**Finding a suitable density among crystals that contain gold**

The aim is to find, among 10 crystals that contain gold, a crystal with a density of 9.314 g/cm³, allowing 0.300 g/cm³. Calculations with PBEsol in VASP are done for one candidate after another. For every candidate, the mean atomic mass is known in advance and is given in the following table.

| candidate | structure | mean atomic mass (u) |
|---|---|---|
| Au5Sb | R32 | 184.4 |
| V6FeAu | Pm-3 | 69.8 |
| InAgAu | R3m | 139.9 |
| Sr2AuN | Cmcm | 96.6 |
| NbAuP2 | R-3m | 88.0 |
| GaAuTe2 | R-3m | 130.5 |
| AuRhSn2 | P-3m1 | 134.3 |
| YAu2 | I4/mmm | 160.9 |
| LuAu4 | I4/m | 192.6 |
| NiAg2Au4Pt | P4/mmm | 157.2 |

The choice of candidates is guided by earlier results for crystals that contain gold, in which a higher mean atomic mass usually came with a higher density.

The search starts with V6FeAu, whose density is found to be 8.915 g/cm³. As the value is too low, the next candidate should have a higher mean atomic mass. For NbAuP2, with 88.0 u, the calculation gives 9.047 g/cm³. The search thus ends with this crystal, which matches the target of 9.314 g/cm³ within the tolerance. In total it took two runs.